## Finding the shear strain between [0001] and [1-100] at which CsLaS2 (R-3m) reaches a given mean nearest-neighbour distance

The target is a mean nearest-neighbour distance of 3.064 Å for CsLaS2 (R-3m), within 0.002 Å, and the setting to find is the shear strain between [0001] and [1-100]. The runs used PBE+D3 in CP2K 2026.2. We can only run the calculations at 0, +1.5, +3 and +4.5 %.

At 0 %, the first run gives 3.078 Å. With the first run at the limit of the range giving a value that was too high, every remaining setting lies on one side of it. Next in line was +1.5 %, which gave 3.065 Å. The result is within the tolerance. The search is finished after two runs.